The question for Y (hcp) is which pressure puts its volume per atom at 30.81 Å³, allowing 0.20 Å³ either way. We find out with r2SCAN calculations in GPAW. The settings available for the runs were 0, 2, 4 and 8 GPa, and no others.

Our first run is at 0 GPa, and it comes out at 33.52 Å³. The value so far is too high. Since pressure lowers the volume per atom, the next setting should lie on the side that corrects this, so we try 4 GPa, which gives 30.73 Å³. Since the result now agrees with the target within the tolerance, no further runs are needed.